Finding the pressure that gives NbWMo (P3m1) the wanted Fermi velocity

We seek the pressure at which NbWMo (P3m1) attains a Fermi velocity of 7.791 ×10⁵ m/s to within 0.010 ×10⁵ m/s, determining it through PBEsol calculations in FLEUR MaX-R8.1. The crystal structures used here had previously been relaxed with r2SCAN. Calculations are available only at 0, 2, 4 and 6 GPa, so the answer has to be drawn from these settings.

A calculation at 2 GPa provides the starting value of 7.862 ×10⁵ m/s. Being too high, the value calls for a second run to find the direction, and at 0 GPa this yields 7.796 ×10⁵ m/s. This lies within the tolerance, and the search ended there.